Calculations with PBEsol, run in GPAW 26.7.0, are used here to find which of 13 crystals that contain hafnium has a minimum direct gap of 0.8 eV, within a tolerance of 0.1 eV, testing one candidate at a time.

The table below gives the formation energy for each candidate, taken from earlier calculations.

| candidate | structure | formation energy (eV/atom) |
|---|---|---|
| KLaZrHfO6 | F-43m | -3.1882 |
| HfPbO3 | Amm2 | -2.5571 |
| ZrHfO4 | P2/c | -3.5093 |
| Zr2HfSiO8 | Pmm2 | -3.0410 |
| Hf2GeSnO8 | Immm | -2.5939 |
| HfTiSn2O6 | I4mm | -2.4084 |
| ZrHf3O8 | Pmmm | -3.4966 |
| HfSi2PbO8 | I-4m2 | -2.4765 |
| Zr2HfTiO8 | P2/m | -3.3224 |
| HfTiSiGeO8 | Imm2 | -2.6908 |
| ZrHfS4 | Pc | -1.5347 |
| BaHfTe3 | Pnma | -1.1464 |
| HfTiO4 | P-42_1m | -3.2771 |

Earlier results for crystals that contain hafnium show that those with a higher formation energy mostly have a smaller minimum direct gap. This trend guides the choice among the candidates. For HfTiSn2O6, tried first, the minimum direct gap is 2.1 eV. The result is above the target. Turning to a crystal with a higher formation energy, we pick ZrHfS4 (-1.5347 eV/atom) and get 1.2 eV. Following a straight line through the latest pair of results gives a formation energy of about -1.1464 eV/atom. At -1.1464 eV/atom, BaHfTe3 is the closest candidate left, and it gives 0.2 eV. So the search ends without finding the crystal it was looking for. Taken together, the earlier results and the search rule narrow the formation energy down to between -1.5347 eV/atom and -1.1464 eV/atom, a window that none of the remaining candidates enters. The nearest approach to the target of 0.8 eV was made by ZrHfS4, with 1.2 eV.